Among 11 crystals that contain arsenic, we look for one with an elastic constant C44 of 5 GPa, within 1 GPa. Each candidate is calculated in turn with PBEsol in VASP 6.6.1.

Previous calculations supply the following values of mean nearest-neighbour distance:

```json
[
  {"candidate": "In2BAsP2", "structure": "I-4m2", "mean nearest-neighbour distance (Å)": 2.3324},
  {"candidate": "Sc2AgAsSe2", "structure": "I-4m2", "mean nearest-neighbour distance (Å)": 2.5788},
  {"candidate": "MgZr2As3Cl", "structure": "P4/mmm", "mean nearest-neighbour distance (Å)": 2.6324},
  {"candidate": "In7Sb2As4P", "structure": "R3m", "mean nearest-neighbour distance (Å)": 2.6434},
  {"candidate": "BaAuAs", "structure": "P-6m2", "mean nearest-neighbour distance (Å)": 2.8815},
  {"candidate": "AlInAsP", "structure": "P3m1", "mean nearest-neighbour distance (Å)": 2.4358},
  {"candidate": "Ga2SbAs", "structure": "R3m", "mean nearest-neighbour distance (Å)": 2.5043},
  {"candidate": "Al3Ga2SbAs4", "structure": "R3m", "mean nearest-neighbour distance (Å)": 2.4732},
  {"candidate": "K4ZnAs2", "structure": "R-3m", "mean nearest-neighbour distance (Å)": 2.8961},
  {"candidate": "MgSnAs2", "structure": "I-42d", "mean nearest-neighbour distance (Å)": 2.6160},
  {"candidate": "Cs2AgAsCl6", "structure": "Fm-3m", "mean nearest-neighbour distance (Å)": 2.7410}
]
```

Within crystals that contain arsenic, earlier results link a larger mean nearest-neighbour distance to a lower elastic constant C44 in most cases. This points the search to the next candidate.

The first candidate is AlInAsP, with an elastic constant C44 of 27 GPa.

This is too high, so a crystal with a larger mean nearest-neighbour distance is next: Cs2AgAsCl6, with 2.7410 Å. It gives 12 GPa.

Based on a straight line through the last two values, the target lies at a mean nearest-neighbour distance of approximately 2.8834 Å. The closest candidate not yet calculated is BaAuAs, at 2.8815 Å, and its result is 26 GPa.

For BaAuAs the value went the wrong way, although the rule of thumb suggested otherwise. The mean nearest-neighbour distance alone does not decide the outcome. Since the value exceeds the target, K4ZnAs2 follows, with a larger mean nearest-neighbour distance of 2.8961 Å. It yields 4 GPa.

This crystal is therefore the one sought, and the search ends after four runs.